For Ag (P6_3/mmc), the biaxial strain in the (0001) plane is changed until the Fermi velocity comes to 13.36 ×10⁵ m/s, within 0.01 ×10⁵ m/s. Method: PBEsol. Program: GPAW. Runs are available only at -1.2, 0, +1.2 and +2.4 %.

The search starts at 0 %. The result is 13.48 ×10⁵ m/s.

Too high. A second run at +2.4 % shows which way to go. It gives 13.36 ×10⁵ m/s. This meets the target of 13.36 ×10⁵ m/s. No further runs.